Finding a target band gap among crystals of space group R3 that contain nitrogen

This section looks for a band gap of 2.21 eV, within 0.10 eV, among 9 crystals of space group R3 that contain nitrogen. We compute the band gap of each candidate separately, with PBE in CP2K. All structures were first relaxed with PBEsol. The calculations here used those structures. The table below gives the known mean atomic mass of each candidate.

| candidate | mean atomic mass (u) |
|---|---|
| Zr3Si3N8 | 33.6 |
| B6PN5 | 13.8 |
| Ti3Si3N8 | 24.3 |
| Hf3Ge3N8 | 61.8 |
| Zr3Hf3C2N2 | 86.1 |
| Ge3Sn3N8 | 49.0 |
| Zr3Ge3N8 | 43.1 |
| Hf3Si3N8 | 52.3 |
| W2MoN3 | 84.3 |

Among crystals of space group R3 that contain nitrogen, earlier results link a higher mean atomic mass to a smaller band gap in most cases. This guides the search.

1. For Zr3Hf3C2N2, the first candidate, the band gap is 0.00 eV.
2. Too low. The next candidate should have a lower mean atomic mass. Zr3Ge3N8, at 43.1 u, gives 2.27 eV.

This is the crystal that was looked for. The search took two runs.